The task was to find the share of Si replaced by Nb at which the lattice parameter c of SiC (wurtzite) reached 4.6895 Å, within 0.0300 Å. This was determined with PBE calculations in VASP 6.6.1. Runs were possible only at 0, 33.3, 50, 83.3 and 100 %.

Run one was done at 100 % and gave 4.4484 Å. The search started from an end setting, where the value was found to be too low. This left settings on one side only. 83.3 % followed and yielded 4.4719 Å. The last step went the right way but not far enough, so the next run was at 50 %. It gave 4.6885 Å. This satisfied the target value, 4.6895 Å, within the tolerance. The search was stopped after three runs.